# Target volume per atom for FeNi3 (Cu3Au type): search over share of Ni replaced by Pd

The share of Ni replaced by Pd is sought at which FeNi3 (Cu3Au type) has a volume per atom of 14.66 Å³, to within 0.20 Å³. The volume per atom is calculated with PET-OMat-S using UPET 0.3.1. Calculations are available only at the following settings: 0, 16.7, 66.7, 83.3 and 100 %.

Starting at 16.7 %, the calculation returns 11.69 Å³. The value is too low. One run does not indicate the direction, so a second run follows at 83.3 %, giving 14.11 Å³.

From a straight line through the two latest runs, the target lies at about 98 %. The nearest setting available is 100 %. It gives 14.69 Å³. This is within the tolerance, and the search was stopped after three runs.